The aim here is to find the pressure at which the lattice parameter a of ZnCu2PbSe4 (I-4) reaches 5.715 Å, to within 0.008 Å. This was done with calculations using HSE06 in the unnamed code. For this part of the report, the only settings that could be modelled were 0, 2, 4 and 6 GPa.

A first run was made at 0 GPa, and the result is 5.775 Å. It is known that pressure usually shortens the lattice parameters. As the result up to this point was too high, this pointed towards 4 GPa, which gave 5.658 Å. The last two runs, joined by a straight line, point to about 2.1 GPa. At 2 GPa, the closest setting to that, the value is 5.712 Å. Since this is within the tolerance, the search stopped at this point, having taken three runs.